Which of the crystals of three elements has the wanted elastic constant C11?

We looked for a crystal among 14 crystals of three elements whose elastic constant C11 is 110 GPa, with a tolerance of 9 GPa. Each candidate was calculated in turn with PET-OMat-S in UPET.

The table below lists the mean nearest-neighbour distance of each candidate, taken from earlier calculations.

| candidate | mean nearest-neighbour distance (Å) |
|---|---|
| NiRu3Si8 (R-3m) | 2.418 |
| RuMoN2 (R-3m) | 2.154 |
| RbNbN2 (R-3m) | 2.345 |
| Mn4GeTe5 (R-3m) | 2.907 |
| CoCuSn2 (P-6m2) | 2.568 |
| MnPdSi (P-62m) | 2.423 |
| Ti3Co4Cu (R-3m) | 2.468 |
| Ti2GaMo (P4/mmm) | 2.733 |
| Sn6SbAs3 (R-3m) | 2.958 |
| VCoSi4 (R-3m) | 2.352 |
| Ge2SnPb (P3m1) | 2.726 |
| Al2CoNi (R3m) | 2.453 |
| NiPdSi2 (P4mm) | 2.384 |
| B4AsP3 (I-42m) | 1.981 |

Among crystals of three elements, earlier results show that a lower elastic constant C11 is mostly found where the mean nearest-neighbour distance is larger. This guided our choice. First we calculated Ge2SnPb: 75 GPa. The result is too low. CoCuSn2, with a mean nearest-neighbour distance of 2.568 Å, is a candidate with a smaller mean nearest-neighbour distance, and it gives 115 GPa. So this is the crystal we were looking for.